Screening crystals of space group Pnma that contain selenium by their volume per atom

Which of these 8 crystals of space group Pnma that contain selenium has a volume per atom of 17.869 Å³, within 0.300 Å³? The volume per atom is calculated for one candidate at a time with SevenNet-l3i5 in SevenNet 0.13.0. The mean atomic mass of each candidate is known in advance and listed here.

| candidate | mean atomic mass (u) |
|---|---|
| La2Se2O | 90 |
| VSeO5 | 30 |
| HfSeO5 | 48 |
| TiSe | 63 |
| TlAgSe | 130 |
| Sc2Se3 | 65 |
| CuSbSe2 | 86 |
| SnSeO5 | 40 |

Earlier results for crystals of space group Pnma that contain selenium show that those with a higher mean atomic mass mostly have a larger volume per atom. We use this to choose the next candidate.

For La2Se2O, the first candidate, the calculation gives 25.641 Å³.

That is too high, so next is a crystal with a lower mean atomic mass. This is VSeO5, at 30 u, and it gives 14.760 Å³.

Drawing a straight line through the last two results, the target should lie near a mean atomic mass of 47 u. The closest remaining candidate is HfSeO5 (48 u), which gave 17.587 Å³.

This is the crystal we were looking for, so the search stops here.